A screen of crystals of four elements for a chosen maximum zone-centre phonon frequency without LO shift

Which of 15 crystals of four elements has a maximum zone-centre phonon frequency without LO shift of 358.2 cm⁻¹, within 30.0 cm⁻¹? We calculate the maximum zone-centre phonon frequency without LO shift one candidate at a time with PBEsol in VASP. For each candidate, the mean nearest-neighbour distance from earlier calculations is as follows.

```
candidate,structure,mean nearest-neighbour distance (Å)
BeAg2PbS4,I-42m,2.259
InTlBrCl,P4mm,3.277
InB2AsP2,P3m1,2.094
Al2Ga2B3As7,I-4m2,2.249
Ca3Ag3AsP2,P-6,2.737
Al3Ga2Sb2As3,R3m,2.509
Li3TaNb2O9,Cm,1.905
YAl2InN4,P3m1,1.984
Ca2ZrSnO6,Fm-3m,2.191
MgZn2CdS4,I-42m,2.371
Co2SbAsSe2,P2_1,2.382
Y2InCu3O6,C2/m,1.919
Sr2CuAsO6,Fm-3m,2.042
NaAgHgTe2,P-4m2,2.880
Cs2TaNbO6,Fm-3m,2.219
```

Guiding the search is a trend seen earlier in crystals of four elements, whose members with a larger mean nearest-neighbour distance mostly show a lower maximum zone-centre phonon frequency without LO shift.

A first run on BeAg2PbS4 yields 564.5 cm⁻¹.

Too high. Moving to a larger mean nearest-neighbour distance, we try Al3Ga2Sb2As3 (2.509 Å) and get 361.3 cm⁻¹.

That matches the target of 358.2 cm⁻¹, and the search among crystals stops here.